We searched for the biaxial strain in the (0001) plane that gave ScGaN2 (P3m1) an in-plane stress of 2.97 GPa, within 0.40 GPa. The calculations used MACE-MPA-0 in MACE 0.3.16. The available settings were -2, -1, +1 and +2 %. No others could be used.

A first run at −2 % came out at −4.22 GPa. More stretching needs more tensile stress. The value so far was too low, so this fixed the side to search. We ran +1 % and obtained 1.68 GPa. From the last two runs, a straight line gave about +1.7 %. We took +2 %, the closest available. It gave 3.19 GPa. This lay within the tolerance of the target, so we stopped.